# The volume per atom of ZrSi2PbO8 (Pmmm) as a function of pressure

The task is to find the pressure at which ZrSi2PbO8 (Pmmm) has a volume per atom of 11.12 Å³, to within 0.03 Å³. The calculations use PBE in Quantum ESPRESSO 7.5. Only the settings 0, 2.5, 5, 7.5 and 10 GPa are available for runs.

At 2.5 GPa, the first calculation yields 10.98 Å³. It is known that pressure lowers the volume per atom. The value so far is too low, so the next run uses 0 GPa, with a result of 11.13 Å³.

This meets the target of 11.12 Å³ within the tolerance, and the search stops. The exact value 11.12 Å³ would lie at about 0.17 GPa, interpolating between the runs.